## Determination of the biaxial strain in the (001) plane that gave Mg4Ag3Au (Im-3m) the wanted volume per atom

The task was to find the biaxial strain in the (001) plane at which the volume per atom of Mg4Ag3Au (Im-3m) reached 18.245 Å³, within 0.009 Å³. This was determined with MACE-MPA-0 calculations in MACE. Runs were possible only at -2.25, -1.5, -0.75 and 0 %.

At 0 %, the initial run yielded 18.306 Å³. The last result was too high. The next setting, −0.75 %, was chosen on the side indicated by the fact that stretching a crystal usually gives it more volume. It gave 18.240 Å³. This was within the tolerance, and the search ended after two runs. The runs, interpolated, gave about −0.693 % as the setting for exactly 18.245 Å³.